**Selecting a crystal by band gap from among crystals that contain arsenic**

Among 14 crystals that contain arsenic, we look for one whose band gap lies within 0.08 eV of 1.58 eV. The calculations use GPAW 26.7.0 at the r2SCAN+D3(BJ) level, one candidate at a time. The geometries used here were obtained from an earlier relaxation with PBEsol.

The candidates, with their known values of mean atomic mass, are as follows.

| candidate | structure | mean atomic mass (u) |
|---|---|---|
| In4AsP3 | P-43m | 78.39 |
| Ga2InSb2As | P3m1 | 95.45 |
| In3As2P | P6_3mc | 87.55 |
| In2AsP | P-4m2 | 83.88 |
| GaInAsP | P3m1 | 72.61 |
| In4As3P | P-43m | 89.38 |
| Mg2AsI | R3m | 62.61 |
| Al2Ga3In3As8 | Pm | 75.44 |
| LaAs3O8 | Cm | 40.97 |
| Ga2AsP | Ima2 | 61.34 |
| AlIn2Sb2As | P3m1 | 95.84 |
| AlAs | wurtzite | 50.95 |
| Ga3As2P | Pmn2_1 | 65.00 |
| Al4BiAs3 | P3m1 | 67.71 |

Earlier results for crystals that contain arsenic show that those with a higher mean atomic mass mostly have a smaller band gap, and this guides the choice of the next candidate.

The search starts with Ga3As2P. Its band gap comes out at 1.42 eV. The last result is short of the target, so the search moves to Ga2AsP, which has a lower mean atomic mass (61.34 u). It returns 1.54 eV. With this result inside the tolerance, the crystal sought has been found.